**Which of the crystals that contain germanium has the effective hole mass we want**

Out of 15 crystals that contain germanium, which one has an effective hole mass of 1.28 mₑ, within 0.06 mₑ? We calculate effective hole mass one candidate at a time with r2SCAN+D3(BJ) in the unnamed plane-wave code. From earlier calculations we already know the band gap for every candidate. The table lists them.

```
candidate,band gap (eV)
GeSnSe2S2 (P3m1),0.32
Ca2SiGeN4 (I-4),4.39
Zn4SiGe3N8 (P1),2.48
Sr2SiGeN4 (I-4),4.05
Cd2SiGeN4 (I-4),1.76
Al2Ga2GeSb2Te (C2),1.01
MgSi2GeO7 (C2),5.06
ZrHfSiGeO8 (I-4),4.93
Ge2As2O (Cmc2_1),0.92
TiGeTe6 (C2/m),0.38
SiGe2SnO8 (P-1),2.80
ZrHf2GeO8 (R3m),2.83
GeS2 (Ibam),2.22
ZnGe2H6 (P2_1/c),2.85
Ba2SiGeN4 (I-4),2.81
```

In crystals that contain germanium, the trend from earlier results is that the effective hole mass is mostly larger where the band gap is larger. We'll let that guide the choice.

The first candidate is ZnGe2H6, which gives 1.09 mₑ. Since the result is below the target, we pick Sr2SiGeN4 with its larger band gap of 4.05 eV. That gives 1.31 mₑ. This one meets the target of 1.28 mₑ within the tolerance, which makes it the crystal we were after.